In this part I wanted to find out which of 17 crystals that contain oxygen has a density of 2.83 g/cm³, within 0.20 g/cm³. I calculated the density for one candidate at a time with PBE in the unnamed code. The table below lists the mean atomic mass of each candidate, which was already known.

| candidate | structure | mean atomic mass (u) |
|---|---|---|
| Zn2GaO2 | P6/mmm | 46.5 |
| MgO | Cmcm | 20.2 |
| K3TaO3 | P6_3/m | 49.5 |
| Sb3O2 | R-3m | 79.5 |
| Sn3PbO4 | I4mm | 78.4 |
| Gd3O5 | P-3m1 | 69.0 |
| Zr2VP2O | P4/mmm | 51.9 |
| Nb2SiO3 | P-6m2 | 43.6 |
| SbTe2O | P6/mmm | 98.2 |
| Co3O | Cu3Au type | 48.2 |
| SnO2 | P4_2/mnm | 50.2 |
| ZnO | I-43m | 40.7 |
| ZnCd2O3 | P3m1 | 56.4 |
| HfSiO4 | I4_1/amd | 45.1 |
| Li2NiO2 | P-3m1 | 20.9 |
| Sn3O | Fm-3m | 93.0 |
| Hg2O | Pnnm | 139.1 |

My choice was guided by a trend in earlier results for crystals that contain oxygen: those with a higher mean atomic mass mostly also have a higher density.

1. For Sn3PbO4, the first candidate, I got a density of 6.68 g/cm³.
2. To bring the result down, I went to Li2NiO2, which has a lower mean atomic mass (20.9 u). Its result was 4.05 g/cm³.
3. The value was too high. I therefore picked MgO, with a lower mean atomic mass of 20.2 u, and got 2.74 g/cm³.

This crystal is the one I was looking for, so the search ended there.